Finding the thickness of a film with (100) faces that gives AlGaO3 (C2/m) a chosen surface energy

For AlGaO3 (C2/m), the surface energy is to reach 1.190 J/m², within 0.006 J/m². The thickness of a film with (100) faces needed for this is found with PET-MAD-S 1.6+D3(BJ) calculations in UPET. Runs are available only at 5.2, 10.4, 15.7 and 20.9 Å.

Starting at 20.9 Å, the value is 1.209 J/m². Too high a result at the end of the range leaves only one direction open. The first run gave such a result. The next run therefore uses 10.4 Å. It yields 1.193 J/m². That is within the tolerance, so no further run is needed.